A screen of crystals of space group P4/mbm that contain silicon by density of states near the Fermi level

The question here is which of 8 crystals of space group P4/mbm that contain silicon reaches a density of states near the Fermi level of 0.31 states/eV per atom, give or take 0.02 states/eV per atom. We calculated the density of states near the Fermi level one candidate at a time, using r2SCAN in VASP 6.6.1. For each candidate, the mean nearest-neighbour distance is known from previous calculations:

```
candidate  mean nearest-neighbour distance (Å)
LiRh2Si2                                2.4930
Lu2Pd2Si                                2.7327
Hf3Si2                                  2.6193
LiHg2Si2                                2.5711
Th3Si2                                  2.8745
LiY2Si2                                 2.7016
La3Si2                                  2.9085
Zr3Si2                                  2.6490
```

Among crystals of space group P4/mbm that contain silicon, earlier results show that a higher density of states near the Fermi level is mostly found where the mean nearest-neighbour distance is larger. This guided our choice.

The first candidate is Th3Si2, and its density of states near the Fermi level comes out as 0.79 states/eV per atom. This is higher than we want, so we went to Hf3Si2, whose mean nearest-neighbour distance of 2.6193 Å is smaller. We get 0.61 states/eV per atom. This is too high, so next we tried a crystal with a smaller mean nearest-neighbour distance: LiRh2Si2, whose mean nearest-neighbour distance is 2.4930 Å. It gives 0.21 states/eV per atom. From a straight line through the last two results, the target lies at a mean nearest-neighbour distance of about 2.5246 Å. The nearest candidate left is LiHg2Si2, with 2.5711 Å, giving 0.36 states/eV per atom. In the end the search came up empty. To hit 0.31 states/eV per atom, we would need a crystal whose mean nearest-neighbour distance is between 2.4930 Å and 2.5711 Å, going by the trend in our results and the rule we followed. There is no untried candidate in that range, so we stopped after four runs. The closest value we saw was 0.36 states/eV per atom, for LiHg2Si2.